There are 13 crystals that contain hafnium to choose from, and the target is a minimum direct gap of 3.98 eV, within 0.10 eV. Each candidate gets its own optB88-vdW calculation in SIESTA 5.4.2. As a starting point, here is the formation energy of each candidate from earlier calculations.

```
candidate  structure  formation energy (eV/atom)
HfO2        P4_2/nmc                      -3.852
Hf2TiO6         C222                      -3.391
Hf2GeN4           Pm                      -1.276
HfTiPb2O6       Pmm2                      -2.773
BaSrHf2O6      Fm-3m                      -3.794
HfMoO5          I4mm                      -2.659
HfO2        I4_1/amd                      -3.911
ZrHfS4          P2/m                      -1.889
HfO2            C2/m                      -3.867
Hf3GeO8           Cm                      -3.171
HfSiC2          P3m1                      -0.178
Ba2HfTiO6       P4mm                      -3.700
HfO2          P2_1/c                      -3.967
```

Earlier results for crystals that contain hafnium show that those with a higher formation energy mostly have a smaller minimum direct gap, which helps guide the choice.

The search starts with Hf3GeO8, which gives 2.84 eV. Since the value is below the target, HfO2 (P2_1/c) follows, its formation energy of -3.967 eV/atom being lower. It returns 4.01 eV. This is the crystal the search was looking for, found after two runs.